Using PBEsol in VASP 6.6.1, we calculate the change in volume per atom of 13 molybdenum-doped crystals that contain carbon one at a time until we find one at 1.15 %, within 0.05 %. We start from the distance to the site's neighbours of each candidate, which earlier calculations provide:

| candidate | crystal structure | defect | mean distance to neighbours (Å) |
|---|---|---|---|
| Hf2TiC3 | P-3m1 | Mo-doped, cell of 24 atoms | 2.1973 |
| TaNb2CN2 | P-6m2 | Mo-doped, cell of 24 atoms | 2.2131 |
| ZrHf2CN2 | I4/mmm | Mo-doped, cell of 30 atoms | 2.2576 |
| Ta2C | CdI2 type | Mo-doped, cell of 27 atoms | 2.1427 |
| NbC | I4/mmm | Mo-doped, −0.8% biaxial strain in the (001) plane, cell of 32 atoms | 2.2022 |
| NbWC | P3m1 | Mo-doped, cell of 27 atoms | 2.1148 |
| Hf2NbCN2 | P3m1 | Mo-doped, cell of 24 atoms | 2.2618 |
| TaSi3C4 | P3m1 | Mo-doped, cell of 32 atoms | 2.0149 |
| ZrHfCN | R3m | Mo-doped, cell of 28 atoms | 2.2711 |
| TaNb2C3 | P-3m1 | Mo-doped, cell of 24 atoms | 2.2173 |
| TaC | rock salt | Mo-doped, cell of 32 atoms | 2.2222 |
| HfTi2CN2 | Imm2 | Mo-doped, cell of 30 atoms | 2.2058 |
| Ta2NbC3 | P-3m1 | Mo-doped, cell of 24 atoms | 2.2211 |

Earlier results for molybdenum-doped crystals that contain carbon show that those with a larger distance to the site's neighbours mostly have a smaller change in volume per atom. We use this to guide the choice of candidates.

The search begins with Mo-doped Ta2C, with a change in volume per atom of -0.50 %.

That is too low, so the next candidate should have a smaller distance to the site's neighbours. We chose Mo-doped TaSi3C4, whose distance to the site's neighbours is 2.0149 Å, and it gives 1.18 %.

That matches the target of 1.15 % within the tolerance, and the search ends after two runs.